Screening effective electron masses of crystals of space group R3m that contain nitrogen

Using r2SCAN+rVV10 in VASP 6.6.1, candidates from 11 crystals of space group R3m that contain nitrogen are calculated one after the other until one has an effective electron mass within 0.008 mₑ of 0.323 mₑ. Relaxation of the structures was done separately, with PBEsol, ahead of these runs. Known band gaps of the candidates, taken from earlier calculations:

```
candidate	band gap (eV)
TiSi2N4	1.99
Y2ScGaN4	0.95
Y2Sc2AlN5	0.49
MgGeN2	0.60
Sc2AlIn2N5	1.42
Si2GeN4	3.08
Y2ScInN4	1.22
ZrSi2N4	2.58
Y2ScAlN4	0.60
HfSi2N4	2.75
Sc2AlGa2N5	1.14
```

Previous data on crystals of space group R3m that contain nitrogen link a larger band gap to a larger effective electron mass in most cases, and that steers which candidate comes next.

Si2GeN4 is calculated first and gives 0.367 mₑ. With the value too high, ZrSi2N4 comes next for its smaller band gap of 2.58 eV, and it gives 0.326 mₑ. That meets the target: ZrSi2N4 comes out at 0.326 mₑ. Total: two runs.